Which of 13 films with (010) faces has an ionisation energy of 4.63 eV, within 0.10 eV? We calculate the ionisation energy with rSCAN in VASP, one candidate at a time. We did not relax the structures with the same method. That step was done with PBEsol. We already know the band gap of each candidate from earlier calculations:

\begin{tabular}{lrrr}
\hline
candidate & crystal structure & film & band gap (eV) \\
\hline
HgPb3Te3Se(010) & Amm2 & 6.1 Å & 0.680 \\
Al4GaAs5(010) & Imm2 & 10.1 Å & 1.056 \\
TaVO5(010) & P2\_1/m & 3.7 Å & 2.096 \\
CsRbCu2O4(010) & Amm2 & 5.1 Å & 1.254 \\
Sb4Te3Se3(010) & C2/m & 4.2 Å & 1.614 \\
CaHgF4(010) & Cmmm & 11.1 Å & 2.356 \\
Sc2AlIn3N6(010) & – & 10 Å, N at the surface & 0.640 \\
ZnCd3Se4(010) & Cm & 6.3 Å & 2.251 \\
Ge5Te3S2(010) & Cm & 8.0 Å & 0.880 \\
TiO2(010) & Pbca & 13.8 Å & 2.672 \\
HfO2(010) & P2\_1/c & 10.3 Å & 2.194 \\
Si2GeN4(010) & P2\_1/m & 7.4 Å & 1.291 \\
GeSnSb2Te3Se2(010) & Cm & 11.8 Å & 0.685 \\
\hline
\end{tabular}

To choose, we use what earlier results show for films with (010) faces. Those with a larger band gap mostly have a higher ionisation energy as well.

The first candidate is ZnCd3Se4(010). Its ionisation energy comes out as 6.14 eV. Too high. The next candidate should have a smaller band gap. We choose Sb4Te3Se3(010), whose band gap is 1.614 eV, and get 5.31 eV. From the last two results, a straight line points to a band gap of roughly 1.092 eV. We take Al4GaAs5(010), with 1.056 eV, as the closest. It gives 5.53 eV. The result for Al4GaAs5(010) moved away from the target. That goes against the rule of thumb. So the band gap is not all that counts. The search goes on. We are above the target. So we look for a smaller band gap. Sc2AlIn3N6(010), at 0.640 eV, gives 4.14 eV. A straight line through the last two results puts the target at a band gap of about 0.787 eV. Of the crystals left, Ge5Te3S2(010) comes nearest, at 0.880 eV. It gives 4.96 eV. A linear estimate through the last two points gives a band gap of about 0.783 eV. Among the remaining crystals, GeSnSb2Te3Se2(010) is nearest (0.685 eV). We get 4.66 eV. GeSnSb2Te3Se2(010) gives 4.66 eV. That meets the target of 4.63 eV. It took six runs.